## A search over the share of O replaced by Ge for a target extinction coefficient at 589 nm of SnO2 (rutile)

Using VASP 6.6.1 at the PBEsol level, I search for the share of O replaced by Ge that brings the extinction coefficient at 589 nm of SnO2 (rutile) to 0.40, with a tolerance of 0.08. The settings available to me were 0, 6.25, 12.5 and 25 %, and I have no results in between.

A first calculation at 25 % results in 1.82. My first result, obtained at one limit of the settings, exceeded the target. With only one direction left to explore, I ran 12.5 % next and obtained 0.85. From a linear estimate based on the last two runs, I expect the target near 6.7 %. I run the closest available setting, 6.25 %, and obtain 0.44. The result agrees with 0.40 within the tolerance, which concluded the search. In total I made three runs.